**Point defects in crystals that contain antimony screened for a target defect formation energy**

Which of 11 point defects in crystals that contain antimony has a defect formation energy of 1.578 eV, within 0.100 eV? To answer this, the defect formation energy is calculated with LDA in CP2K 2026.2 for one candidate after another.

Earlier calculations give the maximum shift of a host atom of each candidate, as listed below.

```
candidate    crystal structure                                                              defect  max. shift of a host atom (Å)
Al5InSb6                    Pm                          Sb vacancy (site 5 of 6), cell of 23 atoms                          0.725
SnBiSbTe4                  R3m                                        Sb vacancy, cell of 27 atoms                          0.193
Bi3SbTe4SeS                  –  Sb-on-Bi antisite (next to 1 Se and 5 Te), sheet, cell of 20 atoms                          0.076
Al2GaInSb4               I-42m                                 In-on-Al antisite, cell of 32 atoms                          0.117
ScGe2SbTe5                P3m1                                        Sc vacancy, cell of 35 atoms                          0.616
Ge2SbAsTe5                P3m1                                 Sb-on-As antisite, cell of 36 atoms                          0.138
Sb4Se3S3                    Pm                 Sb vacancy (next to 3 S and 3 Se), cell of 39 atoms                          1.858
Ge2Sb2Te5                P-3m1                  Sb-on-Te antisite (next to 6 Ge), cell of 36 atoms                          0.082
SnBiSbSe4                  R3m                                 Sn-on-Bi antisite, cell of 28 atoms                          0.114
Al2Ga3Sb4As               Imm2                          Sb vacancy (site 1 of 4), cell of 49 atoms                          0.713
Sb2Te2Se                     –                          Te-on-Se antisite, sheet, cell of 35 atoms                          0.055
```

The selection is guided by a trend seen in earlier results for point defects in crystals that contain antimony: a larger maximum shift of a host atom mostly comes with a higher defect formation energy. The search begins with the Te-on-Se antisite in Sb2Te2Se. Its defect formation energy is 0.117 eV. That is too low. A candidate with a larger maximum shift of a host atom is needed, so the Sc vacancy in ScGe2SbTe5 (0.616 Å) comes next and gives 4.356 eV. A straight line through the last two results puts the target at a maximum shift of a host atom of about 0.248 Å. Of the candidates left, the Sb vacancy in SnBiSbTe4 comes nearest, at 0.193 Å, and it gives 1.334 eV. Summary of the search: no match was found. The maximum shift of a host atom of the wanted crystal is expected to lie between 0.193 Å and 0.616 Å, based on the values obtained so far and the selection rule. The untried candidates all fall outside this range. The closest computed value is 1.334 eV, for the Sb vacancy in SnBiSbTe4.